The task is to find, among 9 crystals of space group I4/mmm, one with a density of 15.0 g/cm³, to within 0.4 g/cm³. Each candidate needs its own r2SCAN calculation in VASP 6.6.1.

The table gives the mean atomic mass, already known, for every candidate.

| candidate | mean atomic mass (u) |
|---|---|
| AlTc2 | 73.7 |
| W | 183.8 |
| MoSi2 | 50.7 |
| Ag2Se | 98.2 |
| Cs2InAgCl4F2 | 66.8 |
| BaPd2As2 | 100.0 |
| Ta4CN2 | 109.1 |
| LaFe2P2 | 62.5 |
| HfTi6N7 | 40.3 |

For crystals of space group I4/mmm, previous calculations show that mean atomic mass and density mostly rise together. A higher mean atomic mass thus points to a higher density, and we choose accordingly.

The search begins with AlTc2. The calculation yields a density of 8.9 g/cm³. Since the value falls short of the target, Ta4CN2 comes next, with a higher mean atomic mass of 109.1 u. It gives 15.1 g/cm³. The value is close enough to 15.0 g/cm³, so this crystal is the answer.